### Candidates for a given density of states near the Fermi level among crystals that contain niobium

Among 12 crystals that contain niobium, a crystal with a density of states near the Fermi level of 1.327 states/eV per atom, within 0.040 states/eV per atom, is sought. Candidates are calculated one after the other with PBEsol in the unnamed code. Values of volume per atom from earlier calculations are given below for each candidate.

| candidate | structure | volume per atom (Å³) |
|---|---|---|
| HfNb2VN4 | P-6m2 | 10.173 |
| TiTa2NbN4 | Pmm2 | 10.368 |
| NbVBC | R3m | 10.330 |
| Ti3Nb3Bi2 | R32 | 18.338 |
| NbB2 | I4_1/amd | 9.083 |
| TaNbC2 | P-4m2 | 13.787 |
| ZrTa2NbSi2 | Fmm2 | 16.499 |
| TiNb3N4 | Pmm2 | 10.163 |
| Nb8Cr | I4/mmm | 16.827 |
| TaNbC2 | P-3m1 | 11.569 |
| ZrNbN | P3m1 | 14.565 |
| Nb2VSi6 | C222 | 13.796 |

In choosing candidates, use is made of earlier results for crystals that contain niobium, in which a higher density of states near the Fermi level was mostly found where the volume per atom was larger. A first calculation was made for Nb2VSi6, giving 0.446 states/eV per atom. The value is too low. The search moves to a larger volume per atom. For Ti3Nb3Bi2, with 18.338 Å³, the result is 1.332 states/eV per atom. The result matches the target, 1.327 states/eV per atom, and this crystal is accepted. The search is completed after two runs.